The aim here is to find, among 8 crystals of space group R32 that contain sulfur, one with a formation energy of -0.888 eV/atom to within 0.003 eV/atom. Each candidate gets its own PBEsol calculation in Quantum ESPRESSO 7.5, one after the other.

For each candidate, the volume per atom is known from calculations done before. The values are:

| candidate | volume per atom (Å³) |
|---|---|
| NaLiTa2S6 | 19.8 |
| NaLiNb2S6 | 19.8 |
| CsLiNb2S6 | 21.2 |
| RbLiNb2S6 | 20.8 |
| VAlS3 | 16.8 |
| KLiNb2S6 | 20.5 |
| LaYAl2S6 | 19.5 |
| SrAl2B2S7 | 26.3 |

In earlier results for crystals of space group R32 that contain sulfur, those with a larger volume per atom have tended to show a higher formation energy, and we use that to choose the next candidate.

The search opens with CsLiNb2S6. Its formation energy is -0.935 eV/atom. To bring the value up to the target, we chose a crystal with a larger volume per atom, namely SrAl2B2S7 at 26.3 Å³. The result is -0.887 eV/atom. This is the one we were looking for, found after two runs.